The task is to find, among 10 crystals of three elements, one with a density of states near the Fermi level of 0.799 states/eV per atom, within 0.020 states/eV per atom. Candidates are calculated one by one with PW91 in FLEUR. Structures: relaxed first with rev-vdW-DF2, a separate method.

For each candidate the mean atomic mass is available in advance:

```
candidate        mean atomic mass (u)
AlCuSe2 (Amm2)                     62
TiTeSe (P-6m2)                     85
TaReTe4 (P-6m2)                   146
TaReSe4 (P-6m2)                   114
Zn4Se3S (Pmm2)                     66
TiSeS (P3m1)                       53
TaReS4 (P-6m2)                     83
TaWTe4 (P-6m2)                    146
NbWTe4 (P-6m2)                    131
WSnTe4 (P-6m2)                    135
```

The choice rests on earlier results for crystals of three elements. In these, the mean atomic mass and the density of states near the Fermi level mostly rise together.

Start with WSnTe4. Result: 0.386 states/eV per atom.

Since the result is too low, the next candidate has a higher mean atomic mass. This is TaReTe4, with 146 u. Its result: 0.798 states/eV per atom.

The tolerance is met, so this is the crystal we wanted.